We determine the pressure at which the change in volume per atom of SiC (R3m) reaches -1.9 % within 0.1 %, using PET-MAD-S 1.6 calculations in UPET. Calculations are available only at the following settings: 2, 4, 6 and 8 GPa.

The search starts at 6 GPa, giving -2.7 %.

Since the value is too low and its dependence on the setting is unknown, a second point at 4 GPa is calculated: -1.9 %.

The target of -1.9 % is thus reached within tolerance after two runs.